# Finding the pressure that gives CdSnPbSe3 (I4mm) a chosen volume per atom

This search uses PET-MAD-S 1.6 in UPET to find the pressure at which CdSnPbSe3 (I4mm) reaches a volume per atom of 27.092 Å³ within 0.200 Å³. Runs were not possible at arbitrary settings. We could use 0, 2, 4 and 8 GPa and no others.

A first run at 4 GPa returns 25.075 Å³.
The result so far is too low. Since pressure lowers the volume per atom, the next setting should lie on the side that corrects this, so we ran 2 GPa, which gave 25.913 Å³.
A straight line through the last two runs reaches the target at about -0.8 GPa. The nearest available setting is 0 GPa, which gives 26.965 Å³.
That is close enough to the target of 27.092 Å³, and no further runs were needed. In total the search took three runs.